To find the biaxial strain in the (010) plane at which ZnCd2C3N6 (C2/m) has a static permittivity of 12.06 (within 0.20), I ran r2SCAN+D3(BJ)-ATM calculations in the unnamed plane-wave code. Runs are restricted to the following settings: -1, 0, +1 and +2 %.

At 0 %, the first calculation gives 12.76. The result lies above the target, so a second point is needed to find the direction. At +1 % the value is 13.98. From the last two runs, a linear estimate lands at about -0.6 %. At -1 %, the closest setting available, the result is 12.00. This is close enough to 12.06, and the search ends after three runs.